At which strain along [0001] under uniaxial stress does the volume per atom of SrCuSb (P6_3/mmc) come to 26.41 Å³, within 0.03 Å³? Calculations with PBE in VASP are used to answer this. Only the settings -2, -1, 0, +1 and +2 % were available for the runs.

A first run is made at 0 % and gives 26.61 Å³.

With the value too high, the choice of the next setting follows from the fact that stretching a crystal usually gives it more volume. It is −1 %, with a result of 26.43 Å³. Here the target of 26.41 Å³ is met within the tolerance, after two runs in total.